Matching a wanted Young's modulus within crystals that contain phosphorus

This search looks among 14 crystals that contain phosphorus for one whose Young's modulus equals 38.77 GPa, within 5.00 GPa. Candidates are calculated one after the other with SevenNet-0 in SevenNet 0.13.0. The following table gives the formation energy of the candidates, as obtained in earlier calculations.

| candidate | formation energy (eV/atom) |
|---|---|
| CdSnP2 (Amm2) | -0.0685 |
| Al5SbAs2P2 (R3m) | -0.4621 |
| AlGa2SbP2 (P3m1) | -0.3377 |
| TaNb5As2P4 (Imm2) | -0.8317 |
| AlIn5P6 (Cm) | -0.2823 |
| Cd2SiGeP4 (I-4) | -0.1694 |
| HfTiPC (P4/mmm) | -0.7705 |
| Al4SbAsP2 (P-42m) | -0.4562 |
| GaP (zinc blende) | -0.4228 |
| In3Sb2P (Imm2) | -0.1224 |
| Al2In3As2P3 (Cm) | -0.3567 |
| Si2P2O (Cmc2_1) | -0.7608 |
| CoNiP2 (P-3m1) | -0.5173 |
| Y4PS3 (Pm-3m) | -1.9799 |

Earlier results for crystals that contain phosphorus show that those with a higher formation energy mostly have a lower Young's modulus. The next candidate is chosen with this in mind.

The first candidate is Y4PS3, with a calculated Young's modulus of 93.96 GPa.

The result is above the target. The search therefore moves to a crystal with a higher formation energy, TaNb5As2P4 (-0.8317 eV/atom), which gives 167.05 GPa.

The value for TaNb5As2P4 went in the wrong direction, despite what the formation energy suggested. The formation energy alone does not fix the result, so the search carries on. Because the value is too high, the search turns to CdSnP2, which has a higher formation energy (-0.0685 eV/atom). The calculation gives 35.38 GPa.

CdSnP2 meets the target with 35.38 GPa, after three runs.